Target: band gap of 1.283 eV, tolerance 0.080 eV. Candidates: 15 crystals that contain selenium. Method: PBEsol. Program: GPAW. Calculations are made one candidate at a time.

Values of formation energy for all candidates are available from earlier calculations and are given in the table.

| candidate | structure | formation energy (eV/atom) |
|---|---|---|
| CuSe | rock salt | -0.0903 |
| PtSe | zinc blende | 0.0809 |
| SnSeO4 | C2/c | -0.8081 |
| Te3Se5 | Pm-3m | 0.0620 |
| ZnHgSnSe2S2 | C2 | -0.4139 |
| Na3AsSe4 | P-42_1c | -0.6781 |
| NaLiIn2Se4 | I-4 | -0.7941 |
| CaY2Se4 | spinel | -1.8771 |
| Sc3SbTe3Se3 | Cm | -1.0981 |
| Cd4Pb2Te3Se3 | P3m1 | -0.3460 |
| Cd2SnTeSe2 | Immm | -0.3839 |
| PdTeSe | P3m1 | -0.3581 |
| Ca2YInSe5 | Cmc2_1 | -1.5312 |
| Mo4TeSe7 | Cm | -0.5619 |
| PdPtTeSe | Pmm2 | -0.2217 |

Among crystals that contain selenium, a higher formation energy has mostly gone with a smaller band gap in earlier results. The next candidate is chosen on this basis.

The first candidate is PdPtTeSe. Its band gap is 0.000 eV. The value is too low. Sc3SbTe3Se3, with its lower formation energy of -1.0981 eV/atom, is calculated next and yields 0.600 eV. To raise the result, Ca2YInSe5 is chosen, whose formation energy is lower (-1.5312 eV/atom). Its value is 1.324 eV. This is the crystal that was looked for. No further candidates are examined.